**Finding a target volume per atom among crystals that contain mercury**

We search 14 crystals that contain mercury for a volume per atom of 21.667 Å³, within 0.600 Å³, calculating one candidate at a time with PBE+D3 in CP2K.

The mean atomic mass is known for all candidates. The table collects it.

```
candidate    structure  mean atomic mass (u)
HgCdTe2           P3m1                   142
Na2HgO2         I4/mmm                    56
Ba2In2HgO6        R-3m                    73
Cd7HgTe2Se6       Amm2                   107
CdHg3Te4         P-43m                   153
Sr2InTlHg4        R-3m                   162
Ba2HgBi2          Ibam                   179
Zn2HgSe3          Immm                    95
Cd2Hg2SeS3        P3m1                   100
HgTe          wurtzite                   164
Ag2HgSiTe4       I-42m                   119
Hg3SeS2             C2                   124
HgCdSe2            R3m                   118
Hg2TeS            P3m1                   140
```

Among crystals that contain mercury, a higher mean atomic mass mostly goes with a larger volume per atom, according to earlier results. This guides our next pick. We begin the search with CdHg3Te4 and obtain 35.609 Å³. That is too high, so we turn to a crystal with a lower mean atomic mass: Ba2In2HgO6, with 73 u. It gives 20.043 Å³. Joining the last two results with a straight line, we expect the target near a mean atomic mass of 81 u. The nearest candidate left is Zn2HgSe3, with 95 u. It yields 20.619 Å³. Linear estimate: a mean atomic mass of about 135 u. Among the remaining crystals, Hg2TeS (140 u) comes nearest, and its result is 30.690 Å³. A straight line through the last two results puts the target at a mean atomic mass of about 100 u. Of the candidates left, Cd2Hg2SeS3 comes nearest (100 u), and it gives 26.633 Å³. The five runs do not produce a match. We expect the wanted crystal to have a mean atomic mass between 95 u and 100 u, based on the results so far and the guiding rule, yet no untried candidate falls between these values. The closest result remains 20.619 Å³, for Zn2HgSe3.